## CdTe (wurtzite): transverse strain as a function of strain along [1-100] under uniaxial stress

A search was made for the strain along [1-100] under uniaxial stress that brought the transverse strain of CdTe (wurtzite) to -0.18 %, within 0.03 %, using calculations with PBEsol in GPAW 26.7.0. The calculations were restricted to -1, -0.5, +0.5 and +1 %, and no other settings were available.

The first run, at +1 %, gave -0.34 %. The current value was too low, and because a crystal that is stretched in one direction usually shrinks across it, the search turned to the side this implied. At -0.5 % the result was 0.17 %. Drawing a straight line through the two most recent results gave an estimate of about +0.53 %. At +0.5 %, the nearest setting available, the value was -0.17 %. This met the target of -0.18 % within the tolerance, and no further runs were made.

Every run mentioned above appears in the following table, arranged in the order of execution.

```
strain (%),transverse strain (%)
1,-0.34
-0.5,0.17
0.5,-0.17
```